A search among crystals that contain silicon for a given volume per atom

To find a crystal among 11 crystals that contain silicon whose volume per atom equals 24.38 Å³ within 0.50 Å³, we calculated the volume per atom candidate by candidate using PBE in VASP 6.6.1.

For all candidates, the mean atomic mass is available in advance and is summarized below.

```
candidate,structure,mean atomic mass (u)
MoSi3,Fm-3m,45.05
Al3Si2N3,R3m,22.39
LuRu2Si2,I4/mmm,86.66
CaSi2S2,P4_2/nmc,32.07
Si3C,P6_3/mmc,24.07
Si3Bi2TeSe2,I4/mmm,98.47
Nd3Si2I,R-3m,102.63
Si2B3,Cmmm,17.72
MgSi3N,P6/mmm,24.51
HgSi4,Cmmm,62.59
Be2Si,antifluorite,15.37
```

Earlier results for crystals that contain silicon show that those with a higher mean atomic mass mostly also have a larger volume per atom, and this trend guided the choice among the candidates.

We began with MoSi3, for which the calculation yields 14.43 Å³. As the value lies below the target, the search continued with Si3Bi2TeSe2, which has a higher mean atomic mass of 98.47 u and gives 24.70 Å³. For Si3Bi2TeSe2, we obtain 24.70 Å³, which meets the target, so no further candidates were calculated beyond the two runs already made.